Search over biaxial strain in the (001) plane for a specified volume per atom of WMoSi2Ge2 (Amm2)

At what biaxial strain in the (001) plane does WMoSi2Ge2 (Amm2) have a volume per atom of 14.222 Å³, within 0.040 Å³? This is determined by calculation, using PET-OMAD-S in UPET 0.3.1. The settings that can be calculated are 0, +1, +2 and +3 %. Values in between cannot be run.

The first run, at 0 %, gives 14.088 Å³.

It is known that stretching a crystal usually gives it more volume. As the present value is too low, the next run uses +1 %, which returns 14.312 Å³. Neither 0 % nor +1 % gives a result within tolerance, although the target of 14.222 Å³ lies between them and no setting sits between the two. The closer of the pair is +1 %, with 14.312 Å³. Interpolating linearly gives an estimate of about +0.6 %.